### Finding the right substitution energy among bromine-doped crystals that contain sulfur

Calculations with MACE-MPA-0+D3(BJ) in MACE, made one candidate at a time, are used to find which of 13 bromine-doped crystals that contain sulfur reaches a substitution energy of 0.896 eV, within 0.030 eV. Earlier calculations already give the distance to the site's neighbours of each candidate, as the table below shows.

| candidate | crystal structure | defect | mean distance to neighbours (Å) |
|---|---|---|---|
| GaIn3Se2S2 | P3m1 | Br-doped, cell of 32 atoms | 2.6646 |
| ZrTiSe2S2 | P3m1 | Br-doped, cell of 24 atoms | 2.6968 |
| GaInSeS | P3m1 | Br-doped, cell of 32 atoms | 2.7946 |
| Ga2In2Se3S | P3m1 | Br-doped, cell of 32 atoms | 2.6407 |
| WMo3Se2S6 | Pmm2 | Br-doped, cell of 24 atoms | 2.6242 |
| Ga4Se3S | P3m1 | Br-doped, cell of 32 atoms | 2.5980 |
| Cd3SeS2 | Imm2 | Br-doped, cell of 30 atoms | 2.8647 |
| Sn2SeS3 | Imm2 | Br-doped, cell of 24 atoms | 2.8939 |
| HfS2 | CdI2 type | Br-doped, −3% biaxial strain in the (0001) plane, cell of 27 atoms | 2.7491 |
| SnS2 | P6_3mc | Br-doped, cell of 24 atoms | 2.8597 |
| WMoSe2S2 | P-6m2 | Br-doped, cell of 24 atoms | 2.5909 |
| As2S3 | P2_1/c | Br-doped, cell of 40 atoms | 2.7675 |
| ZnHgS2 | Cm | Br-doped, cell of 36 atoms | 2.8013 |

Earlier results for bromine-doped crystals that contain sulfur show that those with a larger distance to the site's neighbours mostly have a lower substitution energy, which helps to guide the choice.

For Br-doped Sn2SeS3, the first crystal calculated, the substitution energy is −0.595 eV.

To bring the value up, the next choice has a smaller distance to the site's neighbours: Br-doped WMoSe2S2, at 2.5909 Å, giving 0.900 eV.

With that result, the search has found its crystal, after two runs.